## Tuning the density of MnFeCo3Ni3 (P-4m2) by biaxial strain in the (001) plane

The biaxial strain in the (001) plane required for MnFeCo3Ni3 (P-4m2) to have a density of 8.96 g/cm³, within a tolerance of 0.01 g/cm³, is found through a series of SevenNet-l3i5 calculations in SevenNet. Runs can be carried out at -3, -2, -1 and 0 %, and at no other setting.

Starting at 0 %, the calculation returns 8.74 g/cm³. Physical reasoning fixes the next step. The present value is too low, and stretching a crystal usually lowers its density, so the search continues with -1 %, giving 8.81 g/cm³. The last two runs, joined by a straight line, point to roughly -3.1 %. At -3 %, the closest setting that can be used, the result is 8.96 g/cm³. With the result inside the tolerance, the search is complete after three runs.